We look for the biaxial strain in its plane that brings the mean nearest-neighbour distance of NbSe2 (single layer) to 2.595 Å, to within 0.002 Å, with PBEsol calculations run in GPAW 26.7.0. Runs can be done only at -2.4, -1.2, 0, +1.2 and +2.4 %.

The first run, at 0 %, gives 2.586 Å. The current result is too low. Because stretching a crystal usually moves its atoms apart, the step goes to +1.2 %. It gives 2.595 Å. The result is close enough to 2.595 Å, and the search ends here.